Tuning the density of Si11Ge3 (Imm2) by pressure

Calculations with PBEsol in VASP were used to locate the pressure at which the density of Si11Ge3 (Imm2) came to 3.04 g/cm³, within 0.01 g/cm³. Only the settings 0, 1.5, 3 and 6 GPa were available for the calculations.

A first calculation was performed at 6 GPa and yielded 3.23 g/cm³. The result was too high, so the next setting was taken on the side indicated by the relation that pressure raises the density. 1.5 GPa was then calculated, giving 3.09 g/cm³.

A linear estimate based on the last two runs gave about -0.1 GPa, and the next calculation was made at the nearest setting, 0 GPa. It gave 3.04 g/cm³. The target of 3.04 g/cm³ was thus met within the tolerance, and no further runs were made.